### Finding the biaxial strain in the (001) plane that gives AlGaNi6 (P4/mmm) a chosen strain normal to the plane

The question here is at which biaxial strain in the (001) plane the strain normal to the plane of AlGaNi6 (P4/mmm) reaches 2.032 %, to within 0.400 %. We answer it with PET-OMat-S calculations in UPET. The runs are restricted to -3, -1.5, +1.5 and +3 %. No other settings can be used.

We start at +1.5 %, which gives −1.930 %.
The current value is too low. It is known that a crystal that is stretched in a plane usually gets thinner across it, so −3 % is the sensible next step. The run at −3 % gives 3.659 %.
A linear estimate from the last two runs gives about −1.7 %. The nearest setting we can use is −1.5 %, and it yields 1.866 %.
The result lies within the tolerance, which ends the search after three runs.